Using HSE06@PBE in GPAW 26.7.0, the ionisation energy was computed candidate by candidate to find, among 12 films with (11-20) faces, one at 6.073 eV within 0.080 eV. The crystal structures had been relaxed with PBEsol before these calculations.

Earlier calculations had provided the band gap for every candidate, as summarised in the following table.

```
candidate         crystal structure   film  band gap (eV)
AlIn3P4(11-20)                 P3m1  8.1 Å          2.445
Zn2TeS(11-20)                   R3m  6.1 Å          2.579
Pb2SeS(11-20)                  P3m1  5.0 Å          2.338
Na2HCl(11-20)                  R-3m  5.6 Å          4.014
LaAgF4(11-20)                  R-3m  8.3 Å          4.594
GaBN2(11-20)                    R3m  4.3 Å          2.047
ZnCd3Se4(11-20)                P3m1  4.2 Å          3.117
Al2InAs3(11-20)                P3m1  8.2 Å          1.764
MgZn2CdS4(11-20)               P3m1  7.8 Å          3.517
SnPbTeSe(11-20)                 R3m  4.4 Å          1.512
ZnS(11-20)                 wurtzite  7.6 Å          3.937
AlInO3(11-20)                   R3m  4.9 Å          2.769
```

For films with (11-20) faces, earlier results indicated that the ionisation energy was mostly higher when the band gap was larger. The choice of candidates followed this trend. For SnPbTeSe(11-20), calculated first, the ionisation energy came out as 4.912 eV. As the result was too low, AlInO3(11-20) followed, with a larger band gap of 2.769 eV. It gave 7.364 eV. Drawing a straight line through the last two results gave an estimated band gap of about 2.107 eV. The closest remaining candidate was GaBN2(11-20), with 2.047 eV, which gave 5.899 eV. A linear estimate based on the last two results gave a band gap of about 2.133 eV. The candidate Pb2SeS(11-20), with 2.338 eV, was closest and resulted in 4.888 eV. Against the expected tendency, Pb2SeS(11-20) gave a value further from the target. The band gap was therefore not the only factor, and the search went on. Since the value fell short of the target, the next candidate was chosen with a larger band gap. The calculation for Zn2TeS(11-20) (2.579 eV) yielded 6.065 eV. This value fell within the tolerance, so the crystal was accepted and the search was concluded.